## CaF2 (fluorite): matching a target minimum direct gap through the biaxial strain in the (001) plane

The task was to find the biaxial strain in the (001) plane that brought the minimum direct gap of CaF2 (fluorite) to 8.1 eV, within 0.1 eV. Each run was an r2SCAN calculation done in VASP. All structures had been relaxed with PBEsol before we ran the calculations described here. We restricted ourselves to 0, +1.5, +3 and +4.5 %, because no calculations could be carried out at any other setting.

We began with a run at +3 %, which gave 7.8 eV.

The result was too low. With only one point we could not know which way to go, so a second run at +1.5 % followed. It gave 8.1 eV. The value lay within the tolerance, and the search was complete after two runs.